The search covers 9 crystals that contain sulfur, looking for a formation energy of -1.3668 eV/atom within 0.0600 eV/atom, and each candidate is calculated individually with PBE in Quantum ESPRESSO. The mean atomic mass, known beforehand for all candidates, is given in the table below.

\begin{tabular}{lrr}
\hline
candidate & structure & mean atomic mass (u) \\
\hline
Pb3SeS2 & Imm2 & 127.45 \\
ZnSO4 & F-43m & 26.91 \\
ZrS2O6 & Pa-3 & 27.93 \\
CaSO4 & F-43m & 22.69 \\
Si2GeSn3S12 & P1 & 48.31 \\
Cd2SeS & P3m1 & 83.96 \\
HgPbSeS & Pmm2 & 129.71 \\
WSO6 & P4mm & 38.99 \\
TaInS2O2 & Cmmm & 65.31 \\
\hline
\end{tabular}

The choice of candidates is guided by earlier results for crystals that contain sulfur, in which a higher mean atomic mass has mostly gone together with a higher formation energy.

1. First up is ZrS2O6, with a result of -1.8845 eV/atom.
2. As the result lies below the target, the search continues with TaInS2O2, where the mean atomic mass is higher at 65.31 u, and obtains -1.3638 eV/atom.

Since this meets the target value -1.3668 eV/atom, the search is finished.